The aim is to find the pressure that brings the density of RuWO5 (I4mm) to 4.960 g/cm³ within 0.020 g/cm³. We calculate this with PET-OMat-S in UPET. We compute this quantity only at 0, 1.5, 3 and 6 GPa.

At 3 GPa, the calculation yields 5.093 g/cm³.

Because pressure raises the density and the present value is too high, we choose 0 GPa as the next setting. It gives 4.947 g/cm³. This result lies within the tolerance, and the search ends.